The volume per atom of YAs (rock salt) depends on the strain along [001] under uniaxial stress. We look for the strain along [001] under uniaxial stress at which it equals 24.463 Å³, within 0.020 Å³. All runs use PBE in CP2K 2026.2. The calculations are limited to the settings -2.25, -1.5, -0.75 and 0 %.

At 0 %, the calculation gives 24.751 Å³. Physics helps here: stretching a crystal usually gives it more volume. The current value is too high. So we move to -0.75 %. Its result is 24.611 Å³. From the last two points, a straight line predicts the target at roughly -1.54 %. We choose -1.5 %, which is closest. The result is 24.470 Å³. The result agrees with the target 24.463 Å³ within the tolerance. We stop after three runs.